A search among crystals that contain hafnium for a wanted value of volume per atom

The question is which of 9 crystals that contain hafnium has a volume per atom of 15.42 Å³, within 0.50 Å³. The volume per atom was calculated for one candidate at a time, with PBEsol in GPAW 26.7.0.

Each candidate's mean atomic mass, which was available beforehand, is given below.

\begin{tabular}{lrr}
\hline
candidate & structure & mean atomic mass (u) \\
\hline
HfCr & WC type & 115.24 \\
MgHfS3 & P4mm & 59.80 \\
ZrHfTiSiO8 & I-4 & 39.47 \\
HfO2 & P4\_2/mnm & 70.16 \\
Zr2HfTiNb2N6 & Amm2 & 56.55 \\
YHf3 & Imm2 & 156.09 \\
BaSrHf2O6 & Imm2 & 67.79 \\
HfTi2V2Si3 & Pmmm & 57.55 \\
Hf3AlC & Pm-3m & 114.89 \\
\hline
\end{tabular}

As a guide, earlier results for crystals that contain hafnium suggest that a higher mean atomic mass usually goes with a larger volume per atom, and candidates are chosen on that basis.

For the first candidate, Zr2HfTiNb2N6, the volume per atom comes out as 10.90 Å³. Too low, so HfO2 was next, as its mean atomic mass of 70.16 u is higher. The result was 12.55 Å³. Since the result is below the target, I chose a crystal with a higher mean atomic mass, namely Hf3AlC (114.89 u), which gave 17.40 Å³. I have to report that the search did not turn up the crystal. From the data collected so far, and following the selection rule, its mean atomic mass ought to lie between 70.16 u and 114.89 u. No candidate that has not yet been tried sits in that window. For reference, the closest result was 17.40 Å³ for Hf3AlC.